This search looks for the pressure that brings the lattice parameter c of Ge2Sn2TeSe3 (P4/mmm) to 5.89 Å within 0.01 Å, using GPAW 26.7.0 with r2SCAN. You can choose from 0, 0.5, 1 and 2 GPa. Other settings cannot be run.

At 0 GPa, the first calculation comes out at 5.96 Å. We know that pressure usually shortens the lattice parameters. With the current value too high, the workflow steps to 1 GPa and obtains 5.93 Å. A straight line through the last two runs reaches the target at about 2.33 GPa. The nearest available setting is 2 GPa, which gives 5.89 Å. This is within the tolerance of the target, so the search stops here.

Every run so far appears in the table below, in the order in which it was made.

| pressure (GPa) | c (Å) |
|---|---|
| 0 | 5.96 |
| 1 | 5.93 |
| 2 | 5.89 |